We look for the biaxial strain in the (010) plane that brings the band gap of H4C9N2O (C2/m) to 1.60 eV, within 0.01 eV, using r2SCAN+D3(BJ) calculations in the unnamed code. Only the settings -2, -1, 0, +1 and +2 % are available for runs.

First run: 0 %, giving 1.71 eV. Too high. With one run the direction is unknown, so a second run is made at −2 %. It gives 1.60 eV. That is within the tolerance. The search stops here, after two runs.